**Finding the share of Fe replaced by Ru that gives a target volume per atom for MnFeAs (P-62m)**

Target: volume per atom of MnFeAs (P-62m) equal to 14.9 Å³ within 0.1 Å³, varying share of Fe replaced by Ru. Method PBE, code GPAW. The setting can only take the values 0, 33.3, 66.7 and 100 %.

The initial calculation at 66.7 % gives 14.3 Å³. Too low. With a single point the direction is unknown, so a second run at 0 %: 13.1 Å³.

That step went the wrong way, so next is 100 %, on the other side: 14.8 Å³. This meets the target within the tolerance. Total: three runs.